## Screening crystals that contain aluminium for a target formation energy

Among 13 crystals that contain aluminium, I look for one whose formation energy is −2.89 eV/atom within 0.10 eV/atom. Each candidate gets its own r2SCAN+D3(BJ) calculation in the unnamed plane-wave code.

The volume per atom of each candidate is known from earlier calculations and is listed below.

```
candidate,structure,volume per atom (Å³)
Zr3TiAl3Sn,Pm,18.847
Ca2AlAgS4,I-42m,25.529
Zn2Al7,P-31m,15.405
HfAl2,P6_3/mmc,16.839
La3Ti3Al2C2,P4mm,19.765
ScAlN2,C2/m,9.798
NbAlRhRu,P4mm,14.348
Al2AsP,R3m,21.409
AlGa2BP4,Pmm2,21.576
ScAl2B3N6,P-6m2,12.615
Ti2AlCuO6,R3,9.678
LaAl2BiO6,P4/nbm,10.701
ScAl2InN4,P3m1,12.530
```

For crystals that contain aluminium, earlier results link a larger volume per atom to a higher formation energy in most cases. I pick candidates with this in mind.

First I calculate Al2AsP and get −0.66 eV/atom. Too high, so I move to a smaller volume per atom and pick LaAl2BiO6 (10.701 Å³). The result is −2.98 eV/atom. This crystal meets the target, and I end the search.